# Picking a crystal from crystals that contain tungsten by its mean nearest-neighbour distance

In this example we had 9 crystals that contain tungsten and wanted to find one with a mean nearest-neighbour distance of 2.4620 Å, within 0.0200 Å. We calculated the mean nearest-neighbour distance with r2SCAN in the unnamed plane-wave code, one candidate at a time.

Before starting, we collected the known mean atomic mass of each candidate in a table.

```
candidate	mean atomic mass (u)
WMoC (I-4m2)	97.27
WMoN2 (P-3m1)	76.95
W3Mo5N8 (C2/m)	71.46
V3Ir4W (Imm2)	138.19
MgZn2WO6 (I4/m)	43.49
HfWO5 (I4mm)	63.19
WSnO5 (Amm2)	54.65
WP (Pnma)	107.41
HfTi2WSi4 (Pmm2)	71.30
```

From earlier results we knew that, for crystals that contain tungsten, the mean nearest-neighbour distance mostly rose with the mean atomic mass. So when we needed a larger mean nearest-neighbour distance, we looked at candidates with a higher mean atomic mass.

As the first candidate we took WMoC. The result was 2.0804 Å. The result was below the target. We therefore picked V3Ir4W, with a higher mean atomic mass of 138.19 u, and got 2.5066 Å. We were above the target. Following the rule of thumb, we tried WP, whose mean atomic mass of 107.41 u is lower. The result was 2.4610 Å. That was close enough, and we had found the crystal we were after.